We search 11 crystals that contain iron for a mean nearest-neighbour distance of 1.90 Å within 0.03 Å, calculating each candidate separately with PBE in VASP.

Each candidate comes with a known mean atomic mass, listed below.

```
candidate    structure  mean atomic mass (u)
FeCoP             Amm2                    49
Fe3NiAg2Pt6       C2/m                   134
Cr3Fe3Pb2        P-6m2                    92
FeNi6Pt           Pmm2                    75
NbMnFe4          P-6m2                    62
Fe3Co2            C2/m                    57
LuFeC2            Amm2                    64
MnFe3Pd2Pt2       P4mm                   103
Fe8Co5Ni3         P2/m                    57
Ca2NbFeO6         Pmm2                    32
Fe3O5             Amm2                    31
```

This trend holds for crystals that contain iron in earlier results: as the mean atomic mass gets higher, the mean nearest-neighbour distance mostly gets larger. It guides which candidate comes next.

For Fe8Co5Ni3, the first candidate, the calculation yields 2.46 Å.

Since the value is too high, we move to a lower mean atomic mass and calculate Fe3O5 (31 u), which yields 1.88 Å.

This crystal meets the target, and the search ends.